The aim is to find the thickness of a film with (001) faces at which the mean nearest-neighbour distance of ZrC (rock salt) reaches 2.309 Å, within 0.002 Å, using PBE calculations in VASP 6.6.1. The available settings are 4.7, 7.1, 9.4 and 11.8 Å, and runs at settings in between are not possible.

The first run, at 4.7 Å, gives 2.211 Å.

Too low at the extreme setting means the remaining settings are all on one side. The next run uses 7.1 Å and returns 2.293 Å.

Going further in the same direction, the run at 11.8 Å gives 2.309 Å.

That is close enough to 2.309 Å, and the search stops after three runs.